### Tuning the band gap of MgZn3SeS3 (Cm) by thickness of a film with (010) faces

Calculations with PBEsol, done in GPAW, are used to find the thickness of a film with (010) faces at which the band gap of MgZn3SeS3 (Cm) comes to 3.121 eV, within a tolerance of 0.030 eV. For reference, the available settings are 3.9, 5.8, 7.8 and 9.7 Å, and no others.

The first run, at 9.7 Å, gives 2.513 eV.
Since the first run already used the outermost setting and fell short, only one side of the range is left to try. With 7.8 Å, the value comes out at 2.624 eV.
Continuing in the same direction, the next run is at 5.8 Å, with a result of 2.694 eV.
The value moved toward the target but did not reach it. Going further, to 3.9 Å, gives 3.108 eV.
This falls within the tolerance, so the search is complete.